We search for the pressure at which the linear thermal expansion coefficient at 300 K of PbF2 (fluorite) reaches 18.2 ×10⁻⁶/K within 0.6 ×10⁻⁶/K, using PET-OMAD-S calculations in UPET. The available settings are limited to 5, 10, 15 and 20 GPa.

The search begins at 10 GPa, which gives 10.6 ×10⁻⁶/K.

The value falls short of the target. To find the direction, we run a second calculation at 5 GPa, which gives 18.1 ×10⁻⁶/K. The search therefore ends after two runs, since the result falls within the tolerance.